**The electronic permittivity of crystals of space group C2: selecting a candidate with a desired value**

Which of 10 crystals of space group C2 has an electronic permittivity of 7.30, to within 0.20? To answer this, the electronic permittivity is calculated with r2SCAN in the unnamed code for one candidate at a time.

The band gap of each candidate is known from earlier calculations and is listed below.

| candidate | band gap (eV) |
|---|---|
| Al2Ag2SeS3 | 2.306 |
| Mg3ZnSe2S2 | 3.235 |
| Ti2SiGeO8 | 4.579 |
| Al2Au2SeS3 | 2.240 |
| Be2Cd2Te3Se | 2.016 |
| Ga3AsP2O12 | 4.653 |
| SiGe2SnO8 | 3.665 |
| AlAgSiTe2Se2 | 2.012 |
| Lu4SO5 | 4.112 |
| Al2Ga3InP6 | 1.875 |

For crystals of space group C2, earlier results suggest that a larger band gap usually accompanies a lower electronic permittivity, and the candidates are chosen with this in mind.

Al2Au2SeS3 is calculated first and gives 6.46. Since the value falls short of the target, the next candidate should have a smaller band gap. The choice falls on Al2Ga3InP6 (1.875 eV), which gives 8.72. On a linear estimate, the target should be met at a band gap near 2.104 eV. Be2Cd2Te3Se, with a band gap of 2.016 eV, is the nearest of the remaining crystals and gives 7.14. Accordingly, this is the crystal that was looked for, and no further candidates need be examined.